**Screening crystals of space group Pnma for a prescribed minimum optical phonon frequency**

Calculations with r2SCAN in the unnamed code are used to search 12 crystals of space group Pnma for one with a minimum optical phonon frequency of 46.00 cm⁻¹, within 4.00 cm⁻¹. Only one candidate is calculated at a time. For each candidate, the volume per atom has been calculated previously. These values are collected in the table.

| candidate | volume per atom (Å³) |
|---|---|
| LaLuO3 | 14.634 |
| ThS2 | 22.635 |
| TlAgTe | 28.508 |
| LaBO3 | 12.397 |
| CsBaBr3 | 41.810 |
| CuBiS2 | 22.000 |
| CsSrBr3 | 39.216 |
| RuSi | 13.427 |
| CuAsS2 | 19.513 |
| CoSi | 11.349 |
| CuSbS2 | 20.990 |
| La3NbO7 | 15.139 |

The selection is guided by earlier results for crystals of space group Pnma, in which a larger volume per atom mostly accompanies a lower minimum optical phonon frequency. The first candidate chosen is LaBO3. Its minimum optical phonon frequency is calculated as 101.69 cm⁻¹. A value above the target calls for a crystal with a larger volume per atom. The choice falls on ThS2 (22.635 Å³), which yields 44.31 cm⁻¹. The crystal sought has thus been found, after two runs.